The question here is simple: which share of Al replaced by Ga gives Al4SbAs3 (P-43m) a formation energy of -0.471 eV/atom, to within 0.007 eV/atom? We answer it step by step with r2SCAN calculations in VASP. We are limited to a fixed set of settings here, namely 0, 25, 50, 75 and 100 %, so no other values can be chosen.

At 50 %, the first run comes out at -0.435 eV/atom. We are above the target, and we cannot tell from one result which way to go. A run at 75 % gives -0.402 eV/atom. A straight line through the last two runs reaches the target at about 23 %. The nearest setting available is 25 %, which gives -0.470 eV/atom. The result is close enough to the target value of -0.471 eV/atom, so no further runs are needed.